**Searching crystals with the rock-salt structure for a given minimum direct gap**

Among 9 crystals with the rock-salt structure, I looked for one with a minimum direct gap of 12.9 eV, within 0.3 eV, calculating one at a time with TASK in GPAW. The crystal structures were relaxed with PBEsol before these calculations. Each candidate's mean atomic mass was known in advance:

| candidate | mean atomic mass (u) |
|---|---|
| PbS | 119.63 |
| CsF | 75.95 |
| LiF | 12.97 |
| CaSe | 59.52 |
| KF | 29.05 |
| SrTe | 107.61 |
| CaTe | 83.84 |
| BaO | 76.66 |
| BeSe | 43.99 |

Among crystals with the rock-salt structure, a higher mean atomic mass has mostly gone with a smaller minimum direct gap in earlier results. That steered which candidate I picked next.

I started with CaTe, which gave 3.8 eV. That is too low, so the next candidate needed a lower mean atomic mass: LiF, with 12.97 u. It gave 12.9 eV. That puts it within the tolerance, so I stopped the search with this crystal.